Setting the maximum zone-centre phonon frequency without LO shift of Ni3Ge (Cu3Au type) by adjusting the pressure

Target: a maximum zone-centre phonon frequency without LO shift of 306.2 cm⁻¹ for Ni3Ge (Cu3Au type), within 1.0 cm⁻¹. The pressure is varied in PBEsol runs with GPAW 26.7.0. Calculations can be done at 0, 2, 4, 6 and 8 GPa and at no other settings.

The search starts at 0 GPa, which gives 300.1 cm⁻¹. The opening run took the outermost setting and fell short of the target. This leaves a single direction open. Moving to 4 GPa gives 311.8 cm⁻¹. Drawing a straight line through the last two results puts the target near 2.1 GPa. The closest available setting is 2 GPa, which gives 306.0 cm⁻¹. With this result inside the tolerance, the search is complete.